I want to find the pressure at which the lattice parameter a of Mo4Te5Se3 (Pm) reaches 6.1451 Å, within 0.0060 Å, using rev-vdW-DF2 calculations in VASP 6.6.1. I can only run the calculations at 0, 2, 4 and 8 GPa.

The first run, at 4 GPa, gives 6.1166 Å.
The current value is too low, and pressure usually shortens the lattice parameters. That points me to 2 GPa, which came out at 6.1476 Å.
Good enough: the result is within tolerance, and I made two runs in total.